I looked for the biaxial strain in the (001) plane at which Fe2TeSe (P4mm) has a net spin moment per atom of 0.87 μB, allowing 0.01 μB either way, using LDA in GPAW. The structures were not relaxed in these calculations but had been relaxed with rev-vdW-DF2 before. Please keep in mind that the runs are restricted to -3.6, -2.4, -1.2 and 0 %.

The first run, at 0 %, gave 0.82 μB.

-2.4 % was tried next, because the first run, made at the end of the range of settings, gave a value that was too low and left candidates on one side only. It gave 0.87 μB.

As this is within the tolerance, no further runs were needed. The search took two runs in total.